For BaS3 (P-42_1m), the biaxial strain in the (110) plane giving a band gap of 1.185 eV, within 0.008 eV, was sought. The runs used PBEsol in Quantum ESPRESSO 7.5. Runs were available for -3, -2, -1 and 0 %, and only for these.

At -1 %, the starting point, the result was 1.292 eV. Too high so far. The direction could not be told from one run, so a run at -2 % was added, which gave 1.238 eV.

The straight line through the last two points crossed the target at about -3.0 %. At -3 %, the nearest setting, the result was 1.179 eV. The search ended here, since the result was within the tolerance.